Which pressure gives AlGa2P2N (Imm2) a minimum direct gap of 0.45 eV, within 0.01 eV? Each run is a PBE calculation in Quantum ESPRESSO. Only the settings 0, 5, 10 and 20 GPa are open for runs.

Starting at 0 GPa, the result is 0.37 eV.

The first run used a setting at one end of the available range, and its value came out too low. Only settings on one side remain, so the next run uses 5 GPa. It gives 0.46 eV.

This meets the target within the tolerance, and no further runs are needed.